**Setting the density of MgZn7O8 (C2/m) through the biaxial strain in the (001) plane**

The question here is at which biaxial strain in the (001) plane the density of MgZn7O8 (C2/m) reaches 6.51 g/cm³, within 0.01 g/cm³. I answered it with PET-OMAD-S calculations in UPET 0.3.1. Keep in mind that we can run it at -1, -0.5, 0, +0.5 and +1 %, and at no other setting.

Starting at -0.5 %, the result was 6.58 g/cm³. The value so far is too high. Since stretching a crystal usually lowers its density, the next setting belongs on the side that corrects this, so I tried 0 %, which gives 6.55 g/cm³. A linear estimate from the last two runs gives about +0.67 %. The next run was therefore at +0.5 %, the nearest available setting, with a result of 6.51 g/cm³. That meets the target within the tolerance, so there was no need to go further. In all, the search used three runs.